The aim is to identify, among 10 crystals that contain indium, a crystal whose effective hole mass is 0.369 mₑ within 0.070 mₑ. Candidates are calculated sequentially with PBE, using the unnamed plane-wave code. The table below lists the band gap of each candidate, taken from earlier calculations.

```
candidate          band gap (eV)
ScAlIn4N6 (Cm)               0.7
InBiTeS2 (Imm2)              1.2
Sc2Ga2InN5 (Cm)              1.7
ScInO3 (R3c)                 2.7
AlGa2In3N6 (Cm)              0.6
Al2GaInP4 (P-4m2)            1.6
Sc2AlInO6 (R3)               3.6
Al3InO6 (R3)                 3.5
Sc4InN5 (R-3m)               0.5
NbInO4 (Cmmm)                2.0
```

Earlier results show that for crystals that contain indium the effective hole mass is mostly larger when the band gap is larger. The choice of candidates follows this trend.

The search begins with InBiTeS2, which gives 1.313 mₑ. The result is too high. The next candidate therefore has a smaller band gap: Sc4InN5, at 0.5 eV, which gives 0.400 mₑ. The value is within the tolerance of the target, so this is the crystal that was looked for, and two runs were needed.